From 16 crystals that contain gallium, a crystal is to be identified whose maximum zone-centre phonon frequency without LO shift is 664.0 cm⁻¹, within 20.0 cm⁻¹. The maximum zone-centre phonon frequency without LO shift is obtained one candidate at a time from PBEsol calculations in the unnamed plane-wave code. For each candidate, the bulk modulus has already been calculated. The values are as follows.

```
candidate    structure  bulk modulus (GPa)
LuAl2GaO6           Cm              119.51
Sc2GaIn2N5          Cm              196.20
Ga6Sb5P           Pmm2               54.17
Ga2In5P7           R3m               70.23
GaIn4Sb3As2         Cm               48.39
Ga6SbAs5          P3m1               64.85
Ga3As2P           Imm2               74.18
GaMo2C             R3m              213.72
BaAlGa           P-6m2               39.80
AlGaIn2S6        P-6m2               82.81
AlGa4P2N3          R3m              125.32
Sr3GaO           Pm-3m               42.22
LuAl2GaO6           R3              197.78
Ti2GaC            R-3m              148.08
Ga5InAs6          P3m1               64.30
AlGa2Cu3O6        C2/m              172.06
```

The choice is guided by earlier results for crystals that contain gallium: where the bulk modulus is higher, the maximum zone-centre phonon frequency without LO shift is mostly higher as well.

For BaAlGa, the first candidate, the calculation gives 268.6 cm⁻¹. Since the value is too low, a candidate with a higher bulk modulus is chosen, namely Ti2GaC (148.08 GPa). The calculation gives 662.0 cm⁻¹. This crystal therefore satisfies the condition, and the search ends after two runs.